### Finding the strain along [100] under uniaxial stress that gives SrCaZrTiO6 (I-4) the wanted density

The aim of this search is the strain along [100] under uniaxial stress that brings the density of SrCaZrTiO6 (I-4) to 4.775 g/cm³ within 0.004 g/cm³. All runs use rigid-ion Morse in LAMMPS 22 Jul 2025. I have set up calculations at -2, -1, 0, +1 and +2 % only. Settings between these values are not possible.

I started at 0 %, which gives 4.756 g/cm³.

The value so far was too low. Since stretching a crystal usually lowers its density, I moved to −1 %, on the side this points to, and obtained 4.777 g/cm³. With that, the target of 4.775 g/cm³ is met within the tolerance, after two runs in total.